At which biaxial strain in the (10-10) plane does the band gap of Ga3AlN4 (P3m1) reach 3.547 eV, within 0.010 eV? HSE06@PBE calculations in GPAW answer this. The crystal structures were relaxed beforehand with PBEsol. Calculations are available only at -0.5, 0, +0.5 and +1 %.

A first calculation at 0 % returns 3.646 eV. One run cannot show the direction for a value above the target. A run at -0.5 % is added and gives 3.691 eV. A straight line through the last two runs reaches the target at about +1.10 %. The nearest available setting, +1 %, gives 3.454 eV. Drawing a straight line through the last two points puts the target near +0.41 %. At +0.5 %, the nearest available setting, the value is 3.550 eV. This matches the target within the tolerance. The search ends here, after four runs.

The table gives every run from this text, in order of execution.

| strain (%) | band gap (eV) |
|---|---|
| 0 | 3.646 |
| -0.5 | 3.691 |
| 1 | 3.454 |
| 0.5 | 3.550 |